### The mean nearest-neighbour distance of In2NiCu2Ag (P-6m2) as a function of pressure

We seek the pressure for which the calculated mean nearest-neighbour distance of In2NiCu2Ag (P-6m2) equals 2.5900 Å within 0.0010 Å. All runs use SevenNet-0 in SevenNet. The admissible settings are 0, 1.5, 3 and 4.5 GPa, and no values between them are computed.

We begin at 0 GPa, which yields 2.6102 Å. The current value is too high, and pressure usually brings the atoms closer together. Accordingly, 3 GPa is chosen next. It gives 2.5895 Å. This meets the target of 2.5900 Å within the tolerance. The search is complete.